## Search over biaxial strain in the (001) plane for a wanted mean nearest-neighbour distance of ScGa2InO6 (Cm)

The biaxial strain in the (001) plane at which the mean nearest-neighbour distance of ScGa2InO6 (Cm) reaches 1.9418 Å, within 0.0005 Å, was determined by calculations with SevenNet-0+D3(BJ) in SevenNet. The answer has to be looked for among -1, 0, +1 and +2 %, since runs are possible at these settings only.

A first run was made at +2 % and gave 1.9482 Å. It is known that stretching a crystal usually moves its atoms apart. With the current value too high, the search was therefore moved to +1 %, where 1.9447 Å was found.

A straight line through the last two results gives about +0.2 % for the target. The nearest available setting is 0 %, which gave 1.9416 Å. With this result the target of 1.9418 Å is reached within the tolerance, and the search was ended after three runs.